# Finding the biaxial strain in the (001) plane at which Ga2BAs2P (Imm2) has the desired density

The aim is to find the biaxial strain in the (001) plane at which the density of Ga2BAs2P (Imm2) comes to 4.80 g/cm³, within 0.01 g/cm³. Calculations with PBEsol in VASP are used for this. Calculations are possible at 0, +1, +2 and +3 % and at no other settings.

A first run is made at 0 %. It gives 4.98 g/cm³. The value obtained is too high. Physically, stretching a crystal usually lowers its density. The search accordingly proceeds to +2 %, with a result of 4.86 g/cm³. By a linear estimate from the last two runs, the target lies near +3.0 %. The closest available setting, +3 %, gives 4.80 g/cm³. This value meets the tolerance, and no further runs are needed.